### Target effective electron mass: a search among crystals of four elements

We are looking among 9 crystals of four elements for one with an effective electron mass of 0.12 mₑ, give or take 0.02 mₑ. Candidates are calculated one by one with r2SCAN in VASP 6.6.1.

For each candidate, the band gap from earlier calculations is listed below.

```
candidate           band gap (eV)
Cs6CuAgO2 (P-6m2)            1.70
ZrHfTiO6 (P3m1)              2.30
Ga2CdSiAs4 (I-42m)           0.78
Li8SiSnO8 (Amm2)             4.09
MgAg2SnSe4 (I-4)             0.74
CaTaNO2 (P4/mmm)             0.86
Ca3AsPO8 (R3m)               5.35
YAl2InN4 (Pmmm)              1.47
Mg3ZnSn2O8 (R-3m)            1.88
```

Earlier work on crystals of four elements gives a useful rule of thumb: larger band gap, mostly larger effective electron mass. That is what steers the next pick.

1. Our first run is on Li8SiSnO8, which gives 0.69 mₑ.
2. Since the value is too high, we try ZrHfTiO6, which has a smaller band gap of 2.30 eV. Result: 2.14 mₑ.
3. Against the rule of thumb, ZrHfTiO6 ends up further from the target. Band gap is only part of the picture, so the search goes on. Since the value is too high, we try MgAg2SnSe4, which has a smaller band gap of 0.74 eV. Result: 0.12 mₑ.

This is the crystal we were looking for, so the search stops after three runs.